The density of states near the Fermi level of NbCo3 (Cu3Au type) depends on the thickness of a film with (111) faces. We look for the setting that gives 1.80 states/eV per atom, within 0.02 states/eV per atom. Each run uses vdW-DF-cx in SIESTA. PBEsol provides the relaxed structures. The calculations here start from them. We restrict the search to the settings we can compute, which are 6.2, 8.3, 10.3 and 12.4 Å.

Run one uses 12.4 Å and yields 1.40 states/eV per atom.

With the first run placed at the extreme end of the range and its result too low, the search could only move in one direction. 10.3 Å was therefore tried next, giving 1.45 states/eV per atom.

The direction is right, the step too short. At 8.3 Å the result is 1.63 states/eV per atom.

The value moves toward the target but stops short. We push on to 6.2 Å. This gives 1.79 states/eV per atom.

We are within the tolerance now, and the search stops after four runs.